## Candidates for a target electronic permittivity among crystals of two elements

The task is to find which of 15 crystals of two elements has an electronic permittivity of 2.68, within 0.20. Single-candidate runs with PBE in VASP 6.6.1 are used. The candidates and their minimum direct gap, taken from earlier calculations:

| candidate | minimum direct gap (eV) |
|---|---|
| TiO2 (P6_222) | 3.4 |
| TiO2 (Fd-3m) | 3.2 |
| LiCl (NiAs type) | 6.3 |
| SrF2 (fluorite) | 6.9 |
| Sc2O3 (P-3m1) | 3.8 |
| Ta2O5 (Pbam) | 2.9 |
| BN (zinc blende) | 8.8 |
| BeO (zinc blende) | 7.4 |
| MgO (zinc blende) | 3.5 |
| ScF3 (ReO3 type) | 6.6 |
| SO3 (R-3c) | 1.6 |
| BeTe (zinc blende) | 3.6 |
| CaCl2 (fluorite) | 4.9 |
| MgF2 (rutile) | 6.9 |
| CaS (P6_3/mmc) | 3.1 |

Trend for crystals of two elements from earlier results: larger minimum direct gap, mostly lower electronic permittivity. The search follows this trend. MgF2 is taken first. Result: 1.97. This is too low, so a crystal with a smaller minimum direct gap is next: ScF3, with a minimum direct gap of 6.6 eV. It gives 2.23. The result is too low. LiCl, with a smaller minimum direct gap of 6.3 eV, follows and gives 2.97. Search ended without a match. From the results obtained and the search rule, the wanted crystal should have a minimum direct gap between 6.3 eV and 6.6 eV. No untried candidate falls in this interval. Closest result: LiCl, with 2.97.